To find which of 9 crystals of three elements reaches a heat capacity at 300 K of 24.6 J/(K·mol of atoms) within 0.1 J/(K·mol of atoms), calculations with PET-OMAD-S in UPET are made candidate by candidate.

The table below summarises the mean nearest-neighbour distance of the candidates, known from earlier calculations.

| candidate | structure | mean nearest-neighbour distance (Å) |
|---|---|---|
| AlCuTe2 | I-42d | 2.5780 |
| Y2MgB6 | R-3m | 2.0913 |
| LiNi2P2 | I4/mmm | 2.3188 |
| Zn2CdSe3 | I-4m2 | 2.4781 |
| ScAuSi | half-Heusler | 2.6503 |
| ScPdSi | Pnma | 2.5650 |
| KInSe2 | I4/mcm | 2.8220 |
| Mg2AgAu | P4/mmm | 2.8279 |
| LiTlGe | half-Heusler | 2.7788 |

Since earlier results for crystals of three elements show a larger mean nearest-neighbour distance mostly going with a higher heat capacity at 300 K, the candidates are chosen accordingly.

For Y2MgB6, the first candidate, the result is 17.6 J/(K·mol of atoms). Since the result is too low, the next candidate has a larger mean nearest-neighbour distance. This is Mg2AgAu, at 2.8279 Å, and it gives 24.6 J/(K·mol of atoms). The crystal thus meets the target within the tolerance, and the search ended.